The target is a volume per atom of 25.846 Å³ for In7Au4Bi (Amm2), within 0.030 Å³. We calculate with PBE in GPAW to locate the biaxial strain in the (100) plane that gives it. Runs are available at 0, +0.8, +1.6 and +2.4 % and at no other setting.

Our first run uses 0 % and returns 25.416 Å³. With the value too low, the study turns to the side that the physics favours, because stretching a crystal usually gives it more volume. It runs +1.6 % and obtains 25.829 Å³. That meets the target of 25.846 Å³ within the tolerance, and the search stops after two runs.